The biaxial strain in the (111) plane at which Li (bcc) attains a specified product of resistivity and mean free path

The product of resistivity and mean free path of Li (bcc) is to be brought to 9.27 ×10⁻¹⁶ Ω m², within 0.01 ×10⁻¹⁶ Ω m², by adjusting the biaxial strain in the (111) plane. All runs use LDA in GPAW 26.7.0. The structures used here are those obtained from an earlier relaxation with PBEsol. The admissible settings are limited to -2.25, -1.5, -0.75 and 0 %.

The run at 0 % returns 9.40 ×10⁻¹⁶ Ω m². An extreme setting was used for the first run, and the resulting value exceeded the target. The remaining settings all lie on one side of it. Of these, -1.5 % came next and gave 9.27 ×10⁻¹⁶ Ω m². With this result inside the tolerance, the search stops.